Selecting from crystals that contain cobalt by formation energy

Of 12 crystals that contain cobalt, the aim was to identify one with a formation energy of −0.272 eV/atom, to within 0.030 eV/atom. The formation energy was obtained with PW91 in SIESTA 5.4.2, candidate by candidate. The mean nearest-neighbour distance of each candidate was already known from earlier calculations and is listed below.

| candidate | mean nearest-neighbour distance (Å) |
|---|---|
| LaHfCoAu (Amm2) | 2.638 |
| Ti3Co3Si2Ge (P-6) | 2.427 |
| ZrCoSi2Ge2 (R3m) | 2.425 |
| MnCoCu2O4 (I-4m2) | 2.019 |
| CoNi2AuSi4 (Pm) | 2.326 |
| ZrCo2Si6 (Immm) | 2.402 |
| CoAuSi2 (Pmn2_1) | 2.365 |
| FeCo (C2/m) | 2.447 |
| CoCu9Pt2 (P4/mmm) | 2.574 |
| Al3CoCu (P3m1) | 2.442 |
| InCoO3 (P6_3/mmc) | 1.977 |
| TiCo2IrSi4 (Pm) | 2.422 |

Among crystals that contain cobalt, earlier results had shown that a larger mean nearest-neighbour distance was mostly accompanied by a higher formation energy. I used this to choose the next candidate.

The calculation for Ti3Co3Si2Ge, the first candidate, gave −0.710 eV/atom.

As the result lay below the target, LaHfCoAu was taken next for its larger mean nearest-neighbour distance of 2.638 Å, and it gave −0.269 eV/atom.

It was thus the crystal the search had aimed at, and no further candidates were examined.